On the share of P replaced by N required for a given lattice parameter c of GaP (R-3m)

Calculations with PBEsol, performed in Quantum ESPRESSO, are used to determine the share of P replaced by N at which GaP (R-3m) attains a lattice parameter c of 6.09 Å, to within 0.05 Å. The set of settings at which calculations were possible is limited to 0, 16.7, 66.7, 83.3 and 100 %.

At 100 %, the initial run yields 5.83 Å.

A value that is too low at an extreme setting leaves only one direction open. Accordingly, 66.7 % was examined next, and it gave 6.07 Å. The result is therefore within the tolerance, and the search concludes.